Task: determine the share of Al replaced by B for which the bulk modulus of AlAs (zinc blende) equals 141.38 GPa to within 3.00 GPa, using PBEsol calculations in VASP. Calculations can only be run at the following settings: 0, 25, 50, 75 and 100 %.

A first calculation at 0 % yields 72.30 GPa. Since the first run was already at an end of the range and came out too low, all remaining settings lie on one side. 50 % is next and gives 95.78 GPa.

Not far enough yet. Going on to 75 % gives 113.24 GPa. Right direction, but not far enough. The next run, at 100 %, gives 140.84 GPa. The result agrees with the target of 141.38 GPa within the tolerance, so no further runs are needed.